We seek the biaxial strain in the (0001) plane that brings the minimum direct gap of ZnGeN2 (R-3m) to 1.20 eV, within 0.02 eV, using PBEsol calculations in VASP. The admissible settings are -3.6, -2.4, -1.2 and 0 %, and no others.

Run 1 (0 %): 1.02 eV. Since the first run already sat at an end of the range and came out too low, every remaining candidate lies on one side of it. Next: -1.2 %. Result: 1.09 eV.

By a straight line through the last two points, the target lies at about -3.1 %. Next run at -3.6 %, the nearest possible setting, gives 1.25 eV. A straight line through the last two runs reaches the target at about -2.8 %. The nearest available setting is -2.4 %, which gives 1.17 eV. No setting meets the target. The neighbouring settings -3.6 % and -2.4 % give results on either side of 1.20 eV, but neither lies within the tolerance. The closer is -2.4 %, with 1.17 eV. Linear interpolation between the two results reaches the target at about -2.9 %.